At which share of Ag replaced by In does the lattice parameter a of AlAg4 (R-3m) come to 2.9603 Å, within 0.0008 Å? This is determined with MACE-MPA-0 in MACE. Computations were restricted to 0, 3.57, 6.25 and 25 %.

Starting at 0 %, the result is 2.9535 Å.

The first run, at the limit of the available settings, gave too low a value. Only the settings on one side are left, and 3.57 % is tried next: 2.9585 Å.

The step was in the right direction but too short. Going further, to 25 %, gives 3.0833 Å.

The target lies between the results at 3.57 % and 25 %, so the next run is at 6.25 %, between them. It gives 2.9623 Å.

No setting meets the tolerance. The target 2.9603 Å lies between the results for the neighbouring settings 3.57 % and 6.25 %, and neither is close enough. The closest is 3.57 %, with 2.9585 Å. Linear interpolation reaches the target at about 4.8 %.